Here 10 films with (11-20) faces are searched for an ionisation energy of 5.5 eV, within 0.1 eV, with one candidate at a time calculated by HSEsol in the unnamed plane-wave code. Prior to the calculations, r2SCAN was used to relax the crystal structures. Values of the band gap for all candidates are available from earlier calculations and appear below.

| candidate | crystal structure | film | band gap (eV) |
|---|---|---|---|
| Cs2O(11-20) | R-3m | 8.2 Å | 1.653 |
| Ga2BSbAs2(11-20) | P3m1 | 7.8 Å | 1.272 |
| In5Sb2AsP2(11-20) | R3m | 4.4 Å | 2.040 |
| HgZnTe2(11-20) | R3m | 4.4 Å | 2.398 |
| NaCrS2(11-20) | R-3m | 7.1 Å | 1.455 |
| In4CdSb4S(11-20) | R3m | 6.8 Å | 0.914 |
| Y2GaInN4(11-20) | R-3m | 8.4 Å | 1.674 |
| AlInBiAs(11-20) | R3m | 20.1 Å | 0.593 |
| Si3Sn(11-20) | P3m1 | 6.0 Å, H-capped | 2.658 |
| Ga4SbAsP2(11-20) | R3m | 10.2 Å | 1.161 |

Among films with (11-20) faces, a larger band gap has mostly gone with a higher ionisation energy in earlier results, and this guides the search.

The search starts with Ga2BSbAs2(11-20), which gives 5.3 eV. Since the result is too low, the next candidate has a larger band gap. This is NaCrS2(11-20), at 1.455 eV, and it gives 5.3 eV. The value falls short, so the choice falls on a larger band gap: Cs2O(11-20) (1.653 eV) yields 2.6 eV. Here the rule of thumb fails: Cs2O(11-20) moved the result away from the target, and the band gap is clearly not all that counts. The search proceeds. Since the result is too low, the next candidate has a larger band gap. This is Si3Sn(11-20), at 2.658 eV, and it gives 5.5 eV. Since this is within the tolerance of the target value, this crystal is the one that was looked for, found after four runs.